**Screening point defects in crystals that contain gallium for a chosen maximum gap near the Fermi level**

This part of the report searches 11 point defects in crystals that contain gallium for one with a maximum gap near the Fermi level of 1.69 eV, within 0.10 eV, and the maximum gap near the Fermi level of each candidate is calculated in turn with PBEsol in VASP. From earlier calculations, the distance to the site's neighbours is available for every candidate, as shown in the following table.

| candidate | crystal structure | defect | mean distance to neighbours (Å) |
|---|---|---|---|
| AlGaO3 | – | Hg-doped, sheet, cell of 35 atoms | 2.184 |
| Ga5As4P | R3m | 6.25% Bi | 2.615 |
| Sc2GaInO6 | R3 | Al-doped, cell of 40 atoms | 1.959 |
| Al3Ga2As5 | R3m | Si-doped, cell of 30 atoms | 2.399 |
| Ga5InAs3P3 | Cm | 16.7% S | 2.480 |
| Ga2InAsP2 | P3m1 | 12.5% Si | 2.439 |
| Al5GaN6 | P3m1 | Mg-doped, cell of 48 atoms | 2.031 |
| Ga2In5P7 | Imm2 | Pb-doped, cell of 28 atoms | 2.690 |
| AlGaS3 | R-3 | 12.5% Si | 2.402 |
| AgGaS2 | I-42d | Ti-doped, cell of 32 atoms | 2.322 |
| Ga2Cu2SeS3 | C2 | 25% Pd | 2.378 |

The choice of candidates was guided by earlier results for point defects in crystals that contain gallium, which show that those with a larger distance to the site's neighbours mostly have a smaller maximum gap near the Fermi level. The first candidate is AlGaS3 with 12.5% Si, whose maximum gap near the Fermi level comes out as 1.35 eV. Since the result is too low, I chose a crystal with a smaller distance to the site's neighbours next, namely Ti-doped AgGaS2 (2.322 Å), and it gives 1.14 eV. The value for Ti-doped AgGaS2 moved away from the target instead of toward it, so the distance to the site's neighbours is not the whole story, and further candidates were tried. Because the last result is too low, Hg-doped AlGaO3 was taken next, as its distance to the site's neighbours of 2.184 Å is smaller, and the calculation gives 1.71 eV. This value is sufficiently close to the target, so this crystal is the one the search was aiming for.